Using PBEsol in VASP, we vary the biaxial strain in the (100) plane for In2Au2S3O3 (C2) until its minimum direct gap comes to 0.70 eV, within 0.02 eV. Only the settings -2, -1, 0, +1 and +2 % are available for runs.

The search begins with a run at 0 %, which gives 0.88 eV. The value is above the target. Since one run gives no direction, we try -2 % next, which gives 1.05 eV. A straight line through the two latest results hits the target at about +2.1 %. The closest setting is +2 %, with a result of 0.70 eV. That is close enough to the target of 0.70 eV, and the search stops.

The table below lists every run described above, in the order in which it was made.

```
strain (%),minimum direct gap (eV)
0,0.88
-2,1.05
2,0.70
```